This search goes through 10 crystals of three elements to find one whose elastic constant C33 is 71 GPa, within 10 GPa. Candidates are run one at a time with PET-OMat-S in UPET.

Earlier calculations give the volume per atom of each candidate, listed in the table below.

```
candidate  structure  volume per atom (Å³)
In2SeN          R-3m                18.709
CeIn2As2       P-3m1                26.783
Cr3Fe3Pb2      P-6m2                14.842
In4Au3Sn2       P3m1                25.253
Al3Sb2As       P-4m2                27.878
CoNi3Si2       P-3m1                10.835
CdHgS2          P3m1                26.592
Ti2SiGe        P-6m2                17.587
Fe2CoNi         R-3m                11.244
FeNiSi4       P4/mmm                13.017
```

In earlier results for crystals of three elements, the elastic constant C33 has mostly been lower where the volume per atom is larger, so the volume per atom serves as a guide for picking candidates. Our first calculation, for Cr3Fe3Pb2, gives an elastic constant C33 of 208 GPa. The target lies below this result, so the search continues with In4Au3Sn2, which has a larger volume per atom of 25.253 Å³. It yields 66 GPa. The result for In4Au3Sn2, 66 GPa, lies within the tolerance, so we stop here. It took two runs to reach 71 GPa.